At what pressure is the lattice parameter a of BaGeO3 (cubic perovskite) 3.8516 Å, to within 0.0030 Å? We find out with PBEsol calculations in VASP. Runs are possible only at 0, 2, 4 and 8 GPa.

At 0 GPa, the first result is 3.9095 Å.

The current result is too high. It is known that pressure usually shortens the lattice parameters. This points to 2 GPa, which gives 3.8941 Å.

The last two runs, joined by a straight line, point to about 7.5 GPa. The next run, at 8 GPa, the nearest available setting, gives 3.8527 Å.

With this result inside the tolerance, the search ends. It takes three runs in all.